The task is to find, among 12 crystals that contain silicon, a crystal whose bulk modulus is 90.02 GPa within 5.00 GPa. Each candidate is calculated in turn with SevenNet-l3i5, using SevenNet 0.13.0.

The following table lists the volume per atom of the candidates, as found in earlier calculations.

| candidate | volume per atom (Å³) |
|---|---|
| SiSn (wurtzite) | 28.222 |
| Si3Ge11Sn2 (Pm) | 24.503 |
| Ir2SiGe (P2_1) | 14.863 |
| SiGePb2O8 (Pmmm) | 11.633 |
| Ni4Pt2Si3 (Amm2) | 12.889 |
| NiRuSiGe (Pm) | 13.712 |
| Si2Sn3C (I-4m2) | 23.362 |
| TiCo2NiSi2 (Pmn2_1) | 11.985 |
| ZrTa2Si9C12 (P31m) | 11.580 |
| SiGe2Sn3N8 (Pm) | 14.350 |
| Si3Pb3N8 (R3) | 13.224 |
| FeNiRu2Si8 (R3m) | 13.907 |

For crystals that contain silicon, earlier results indicate that the bulk modulus is mostly lower where the volume per atom is larger. We let this steer the search. Starting with SiSn, the calculation gives 50.03 GPa. That is too low, so we turn to a crystal with a smaller volume per atom: Si2Sn3C, whose volume per atom is 23.362 Å³. It gives 63.43 GPa. From a linear estimate, a volume per atom of about 13.718 Å³ should hit the target. Of the remaining crystals, NiRuSiGe is closest at 13.712 Å³, and its result is 178.99 GPa. To bring the value down, we move to SiGe2Sn3N8, whose volume per atom of 14.350 Å³ is larger. Its result is 92.43 GPa. This is the crystal we were looking for, so the search ends here.